Searching crystals of space group P-6m2 that contain nitrogen for a given longitudinal speed of sound

The task is to pick from 14 crystals of space group P-6m2 that contain nitrogen the one whose longitudinal speed of sound comes within 0.10 km/s of 7.79 km/s. Calculations with PET-OMat-S in UPET 0.3.1 are run for one candidate at a time. For each candidate we already know the mean atomic mass, as shown in the following table.

| candidate | mean atomic mass (u) |
|---|---|
| Ta2CrCN2 | 75.7 |
| Nb5C2N3 | 53.1 |
| Ta2W3CN4 | 98.1 |
| Ta2MoCN2 | 83.0 |
| Zr2Nb3N5 | 53.1 |
| Ta5MoN6 | 90.4 |
| TaV2N3 | 54.1 |
| Ta2WCN2 | 97.6 |
| Sc5GaN6 | 31.5 |
| Al5GaN6 | 24.1 |
| Mg2CrMoN4 | 31.6 |
| NbCrN2 | 43.2 |
| TaNbVN3 | 61.1 |
| HfTi3AlN3 | 48.9 |

Earlier results for crystals of space group P-6m2 that contain nitrogen show that mean atomic mass and longitudinal speed of sound mostly move in opposite directions, so that a higher mean atomic mass tends to go with a smaller value of longitudinal speed of sound. We use this to guide the choice among the candidates.

We start with Al5GaN6, for which the calculation gives 9.21 km/s. Since the result is too high, we choose TaNbVN3, whose mean atomic mass of 61.1 u is higher. The calculation gives 7.81 km/s. We have therefore found the crystal we were looking for, after two runs in total.